The ionisation energy of In6Se5S (single layer) as a function of strain along a shortest lattice vector under uniaxial stress

For In6Se5S (single layer), the ionisation energy depends on the strain along a shortest lattice vector under uniaxial stress. We look for the setting that gives 6.32 eV, within 0.01 eV, using r2SCAN in VASP. Only a fixed set of settings can be run: -2, -1, 0, +1 and +2 %.

We start at 0 %. The result is 6.28 eV. That is too low. One run does not show which way to go, so a second run follows at -2 %. It gives 6.32 eV. That value is near enough to the target, so we stop after two runs.